# Band gap screening across crystals of space group Cmc2_1

Question: which of 12 crystals of space group Cmc2_1 has a band gap of 0.99 eV, within 0.20 eV? Band gap was calculated one candidate at a time with HSE06@PBE in GPAW 26.7.0. The structures had been relaxed with PBEsol beforehand. The table lists the candidates and their mean atomic mass, which is known in advance.

| candidate | mean atomic mass (u) |
|---|---|
| Ag2GeS3 | 64 |
| Si2N2O | 20 |
| Cs2S3 | 72 |
| Al3P2N | 26 |
| Si3N2O3 | 20 |
| Ga2InAs3 | 80 |
| Al4CO4 | 20 |
| Cs2Se3 | 101 |
| Cs2Te3 | 130 |
| Sr2YInSe5 | 86 |
| Ga2BAs3 | 63 |
| Ca2Nb2O7 | 34 |

Earlier results for crystals of space group Cmc2_1 show that those with a higher mean atomic mass mostly have a smaller band gap. That guides the choice here. First candidate: Cs2Se3, with a band gap of 1.47 eV. Above target, so the next candidate has a higher mean atomic mass: Cs2Te3 at 130 u. It gives 0.96 eV. That is close enough to 0.99 eV to be within the tolerance, so this crystal is the one sought.